**Tuning the electron affinity of AlN (wurtzite) by thickness of a film with (11-20) faces**

The question here is at which thickness of a film with (11-20) faces the electron affinity of AlN (wurtzite) comes within 0.1 eV of 3.3 eV. I answered it with PBE calculations in SIESTA. Only the settings 4.7, 6.3, 7.8 and 9.4 Å are open to calculation here.

The first run, at 7.8 Å, gives 2.8 eV.

That is too low, and one run does not show which way to go, so I made a second run at 6.3 Å. It gives 2.9 eV.

The change went the right way but fell short. Going further, to 4.7 Å, gives 3.3 eV.

The result meets the target of 3.3 eV within the tolerance, so the search ends after three runs.